We search 11 crystals that contain indium for a formation energy of −0.9610 eV/atom, within 0.0700 eV/atom, calculating one candidate at a time with MACE-MPA-0+D3(BJ) in MACE. The table below gives the mean atomic mass of each candidate, which is already known.

```
candidate	structure	mean atomic mass (u)
AlIn7N8	Cm	58.92
Sc3GaIn2N6	C2/m	43.19
Sc2AlInN4	Pmmm	35.97
LiInP2O6	C2	27.97
GaIn3Te2S2	P3m1	91.69
Lu2AlGaIn2N6	Pm	63.36
Al2Ga2InP5	Pm	46.31
Al2Ga5InSb2P6	Pm	59.17
AlGaIn2S6	Cm	51.87
KYTaInO6	P4mm	51.98
AlInP2	R3m	50.94
```

Since earlier results for crystals that contain indium show that a higher mean atomic mass mostly comes with a higher formation energy, we choose the next candidate with this in mind.

The first candidate is AlIn7N8, whose formation energy comes out at −0.2154 eV/atom.

The result is too high, so we pick Sc3GaIn2N6, which has a lower mean atomic mass of 43.19 u. Its calculation gives −0.9903 eV/atom.

This is the crystal we were looking for, so the search ends here after two runs.